For Zr2Hf2CuAu (C2/m), the task is to find the thickness of a film with (100) faces at which the density of states near the Fermi level comes to 2.0 states/eV per atom, give or take 0.1 states/eV per atom. The runs were done with PBEsol in VASP. Since the calculations can only be done at 5.6, 11.2, 16.9 and 22.5 Å, the question really comes down to which of these settings gets closest.

Starting at 11.2 Å, the value is 1.4 states/eV per atom. This is below the target. With only one point it is not clear in which direction to move, so I tried 16.9 Å next, which gives 1.1 states/eV per atom.

That was the wrong direction. On the other side, at 5.6 Å, the value is 2.0 states/eV per atom. That is close enough to 2.0 states/eV per atom, so no further runs were needed.